## Which biaxial strain in the (110) plane brings ScAlN2 (P4/mmm) to the target density?

At which biaxial strain in the (110) plane does the density of ScAlN2 (P4/mmm) come to 4.084 g/cm³, within 0.009 g/cm³? We answer this with r2SCAN calculations in VASP 6.6.1. We can only run the calculation at -1.6, -0.8, 0, +0.8 and +1.6 %.

The first run, at 0 %, gives 4.128 g/cm³. The value so far is too high. Since stretching a crystal usually lowers its density, the next setting to try is +1.6 %, which gave 4.038 g/cm³. The linear estimate from the last two runs is about +0.78 %. The nearest setting we can use is +0.8 %, and it gives 4.083 g/cm³. That is inside the tolerance for a target of 4.084 g/cm³, so we stop after three runs.